The aim is to identify, among 12 films with (110) faces that contain nitrogen, a crystal with an ionisation energy within 0.10 eV of 5.43 eV. The ionisation energy is obtained with PBE in CP2K for a single candidate at a time.

Earlier calculations provide the band gap for every candidate. These values are given in the following table.

```
candidate       crystal structure                     film  band gap (eV)
ScAlN2(110)                P4/mmm                    6.5 Å          1.241
Ge6P2N4O3(110)                  –    9 Å, P at the surface          0.597
AlN(110)                        –  11 Å, Al at the surface          2.681
Sc2Al5N7(110)                   –  11 Å, Sc at the surface          1.666
ScN(110)                rock salt                    9.6 Å          0.500
InN(110)              zinc blende                    3.6 Å          1.157
NbNO(110)                  I4_1md                    7.0 Å          1.829
Al5B2N7(110)                    –   11 Å, B at the surface          1.277
MgSiN2(110)                 I-42d                    8.2 Å          2.490
YScN2(110)                 P4/mmm                    4.7 Å          0.407
LaNO4(110)               I4_1/amd                    5.0 Å          2.737
Al2B5N7(110)                    –   9 Å, Al at the surface          0.191
```

Earlier results for films with (110) faces that contain nitrogen show that those with a larger band gap mostly have a higher ionisation energy. This guides the choice of candidates.

LaNO4(110) is calculated first and gives 5.96 eV. This is too high, so a crystal with a smaller band gap is taken next: MgSiN2(110), whose band gap is 2.490 eV. It gives 5.39 eV. The search thus ends with this crystal, whose value matches the target of 5.43 eV within the tolerance.